## Films that contain oxygen screened for a target electron affinity

There are 10 films that contain oxygen to choose from. The aim is an electron affinity of 3.741 eV, within 0.070 eV. Candidates are calculated one after the other with revTPSS in VASP. The geometries were not relaxed with the same method. They had been relaxed with PBEsol in advance.

Each candidate's band gap is available from earlier calculations. These values appear in the table that follows.

| candidate | crystal structure | film | band gap (eV) |
|---|---|---|---|
| SiO2(100) | P2_1 | 13.1 Å | 1.97 |
| TaNbO5(100) | Pmn2_1 | 7.7 Å | 2.54 |
| SnO2(001) | rutile | 4.8 Å | 0.69 |
| CaSb2O6(11-20) | P-31m | 7.9 Å | 1.94 |
| MgO(001) | – | 8 Å, Mg at the surface | 3.80 |
| Ta2O5(010) | Pmmn | 19.5 Å | 1.01 |
| TaAlO4(100) | C2/m | 11.6 Å | 4.06 |
| Ta3In3Se4O8(001) | – | 8 Å, Se at the surface | 0.50 |
| TiO2(100) | Pbcn | 9.1 Å | 2.55 |
| TaInO4(001) | – | 8 Å, O at the surface | 2.80 |

We draw on earlier results for films that contain oxygen. In these, a larger band gap usually comes with a smaller electron affinity. The search is guided accordingly.

A first calculation, for SiO2(100), gives an electron affinity of 4.542 eV. The value is too high. A larger band gap is called for, so TaInO4(001) comes next (2.80 eV). The result is 3.773 eV. The search is complete after two runs. This is the crystal sought.